I look for the biaxial strain in the (001) plane at which the strain normal to the plane of YSc2Al3N6 (C2/m) comes to 0.851 %, within 0.080 %, using PBEsol in Quantum ESPRESSO. Only the settings -2, -1, +1 and +2 % can be calculated here.

I start at -1 %, which gives 0.415 %.

So far the result is too low, and a crystal that is stretched in a plane usually gets thinner across it. I therefore tried -2 % next and got 0.829 %. It meets the target of 0.851 % within the tolerance, so I made no further runs.